At which biaxial strain in the (0001) plane does the mean nearest-neighbour distance of ZnCdO2 (P3m1) come to 2.058 Å? We accept results within 0.001 Å. The calculations use PBE in VASP 6.6.1. Only the following settings are possible for the runs: 0, +1.5, +3 and +4.5 %.

We begin with a run at 0 %. It gives 2.050 Å. It is known that stretching a crystal usually moves its atoms apart. The current value is too low, so the next setting was +1.5 %. This run gave 2.058 Å. So the target of 2.058 Å is met within the tolerance. It took two runs.